Task for ZrC (rock salt): tune the share of Zr replaced by Hf until the Poisson's ratio hits 0.2057, within 0.0006. All runs use PBEsol in VASP 6.6.1. The setup allows runs at 0, 25, 50, 75 and 100 % and at no other settings.

Starting point 100 %. Result: 0.1988.
At the extreme setting tried first, the value is too low, so only one direction is open. The next run takes 50 % and returns 0.2041.
The linear estimate from the last two runs points to 35 %. We run at 25 %, the closest setting we have, and get 0.2069.
No setting meets the target. The neighbouring settings 25 % and 50 % bracket 0.2057, yet both miss the tolerance. 25 % comes closest at 0.2069, and linear interpolation puts the target near 36 %.